## Search over biaxial strain in the (111) plane for a wanted static permittivity in ZnO (rock salt)

Goal: the biaxial strain in the (111) plane at which ZnO (rock salt) has a static permittivity of 33.19, within 0.60. Calculations with PBE in VASP. The settings are limited to -2, -1, 0, +1 and +2 %.

At +2 % the result is 37.46. With the first run at an end of the range and its value too high, only one direction is left. Running 0 % gives 30.34. The last two points, joined by a straight line, give about +0.8 %. Closest available is +1 %, giving 33.53. That meets the target of 33.19 within tolerance after three runs. Search complete.

The runs described above are listed below in the order they were made.

```
strain (%)  static relative permittivity
2                                  37.46
0                                  30.34
1                                  33.53
```